Using PBE in CP2K, we look for the biaxial strain in the (001) plane at which NiSiGe (half-Heusler) reaches an in-plane stress of −2.765 GPa, allowing 0.300 GPa either way. The available settings are -2, -1, +1 and +2 %, and no others can be run.

Starting at −1 %, we get −1.349 GPa.

Running −2 % next gives −2.885 GPa. The choice of side comes from the fact that more stretching needs more tensile stress, and the value before it was too high.

That lands within the tolerance, so we are done after two runs.

For reference, interpolation between the runs gives about −1.92 % for exactly −2.765 GPa.